**Pressure as a handle on the density of CuO (rock salt)**

In this exercise, the pressure is varied until the density of CuO (rock salt) lies within 0.030 g/cm³ of 7.652 g/cm³. The density is calculated with PBEsol in the unnamed code. For this exercise, the available settings are limited to 0, 4, 8, 12 and 16 GPa.

The search begins at 0 GPa, which gives 7.261 g/cm³. So far the result is too low, and it is known that pressure raises the density. The search therefore continues with 4 GPa and obtains 7.398 g/cm³. From a linear estimate based on the last two runs, the target lies near 11.4 GPa. The closest setting we can use is 12 GPa, giving 7.648 g/cm³. This result lies within the tolerance, and the search ends here.